At what biaxial strain in the (001) plane is the mean nearest-neighbour distance of AlRu (CsCl type) equal to 2.600 Å, within 0.001 Å? We answer with PBEsol runs in the unnamed plane-wave code. We may compute the crystal at 0, +0.8, +1.6 and +2.4 % and at no other setting.

Run 1, at 0 %, gives 2.578 Å.

Because stretching a crystal usually moves its atoms apart, a result that is too low calls for +1.6 % next. It gives 2.592 Å.

By a straight line through the last two runs, the target lies at about +2.51 %. Running +2.4 %, the closest available, yields 2.600 Å.

This matches 2.600 Å within the tolerance, which ends the search.